This memo sets out a search for the biaxial strain in the (0001) plane giving GaBP2 (R3m) a mean nearest-neighbour distance of 2.0719 Å within 0.0020 Å, using PBE+D4 calculations in CP2K 2026.2. The settings that can be calculated are -2, -1, 0, +1 and +2 %. Values in between cannot be run.

At 0 % the result is 2.0642 Å.

The value so far is too low. Since stretching a crystal usually moves its atoms apart, the next setting is +1 %, on the side this indicates. It gives 2.0718 Å.

That lies within tolerance, and no further runs are needed.